Here the target is a mean nearest-neighbour distance of 2.382 Å for FeSe (Cmme), within 0.001 Å, and the quantity we vary is the biaxial strain in the (001) plane. Calculations are done with rVV10 in the unnamed plane-wave code. Keep in mind that calculations are available only at -1.5, -0.75, 0, +0.75 and +1.5 %, so the answer has to be one of these settings.

The first run, at 0 %, gives 2.378 Å. So far the result is too low. Recall that stretching a crystal usually moves its atoms apart. Following that, we try +0.75 % next and obtain 2.382 Å. That is within the tolerance, which ends the search after two runs.